This report tracks a search: we vary the biaxial strain in its plane for GeBi2Te4 (single layer) until its film height reaches 11.135 Å within 0.030 Å, calculating with PET-OMat-S in UPET. We restrict the search to 0, +1, +2 and +4 %, since the setup allows runs at these settings only.

The first run, at +2 %, gives 11.023 Å. We are below the target, but one result cannot show the direction. A second run at 0 % gives 11.282 Å. A linear estimate from the last two runs puts the target near +1.1 %. We run the nearest available setting, +1 %, and get 11.148 Å. The result matches 11.135 Å within the tolerance, and the search stops after three runs.